We seek, among 13 crystals that contain zinc, a crystal whose band gap equals 0.25 eV to within 0.06 eV, calculating the band gap of each candidate in turn with VASP using PBEsol.

The mean nearest-neighbour distance of each candidate is known from earlier calculations and is listed in the following table.

| candidate | structure | mean nearest-neighbour distance (Å) |
|---|---|---|
| ZnCo2S4 | spinel | 2.2422 |
| Ba2ZnSb2 | Ibam | 2.9827 |
| La2Zn2CoNi7 | P-6m2 | 2.4965 |
| Zn2Hg4Te3S3 | Pm | 2.5281 |
| Zn3CdHg2Te3Se3 | P31m | 2.5906 |
| CaZnO2 | R3m | 2.0278 |
| Zn2Sn2C3 | R3m | 2.1038 |
| Zn3Al2GaIn3O12 | Cm | 1.9535 |
| Zn5Cd3 | Pmm2 | 2.7598 |
| CaZnSeS | R3m | 2.4445 |
| MnZn4 | Im-3m | 2.4447 |
| ZnCdCu4Si2Se8 | Pm | 2.3517 |
| MgZnO2 | P-6m2 | 2.0063 |

Earlier results for crystals that contain zinc point to a common trend: where the mean nearest-neighbour distance is larger, the band gap is mostly smaller. This relation guided the choice of candidates.

1. Calculated first, MgZnO2 has a band gap of 1.16 eV.
2. As the result exceeds the target, the search turns to a crystal with a larger mean nearest-neighbour distance, namely CaZnSeS (2.4445 Å), and obtains 1.56 eV.
3. Against expectation, CaZnSeS takes the search further from the target, showing that the mean nearest-neighbour distance does not account for everything. Because the last value is too high, Ba2ZnSb2 is chosen next for its larger mean nearest-neighbour distance of 2.9827 Å, yielding 0.26 eV.

As this result meets the target within the tolerance, this crystal is the one being looked for, and the search was complete after three runs.